The search concerned 10 films with (001) faces. An electron affinity of 1.83 eV, with a tolerance of 0.10 eV, was to be found, and the candidates were calculated one at a time at the HSE03 level with VASP. Prior to these calculations, the structures were relaxed with PBEsol. The candidates are listed below together with their band gap, taken from earlier calculations.

| candidate | crystal structure | film | band gap (eV) |
|---|---|---|---|
| ZrHfO4(001) | P2_1/c | 8.0 Å | 4.6 |
| YN(001) | – | 7 Å, Y at the surface | 1.1 |
| HfO2(001) | rutile | 8.0 Å | 4.3 |
| ThS2(001) | Pnma | 8.6 Å | 3.7 |
| SnO2(001) | Pa-3 | 10.2 Å | 1.7 |
| TiO2(001) | I4_1/amd | 21.5 Å | 2.6 |
| CaS(001) | rock salt | 8.5 Å | 3.3 |
| MgO(001) | rock salt | 8.4 Å | 4.7 |
| CsI(001) | – | 8 Å, Cs at the surface | 4.7 |
| PbSe(001) | rock salt | 18.3 Å | 1.0 |

Since, for films with (001) faces, a larger band gap has mostly been accompanied by a smaller electron affinity in earlier results, candidates are chosen with this in view.

1. The search was started with MgO(001). Its electron affinity was found to be 1.50 eV.
2. Since the last result was too low, a candidate with a smaller band gap was taken. For HfO2(001) (4.3 eV), 1.85 eV was obtained.

This crystal meets the tolerance and is recorded as the result of the search, which required two runs.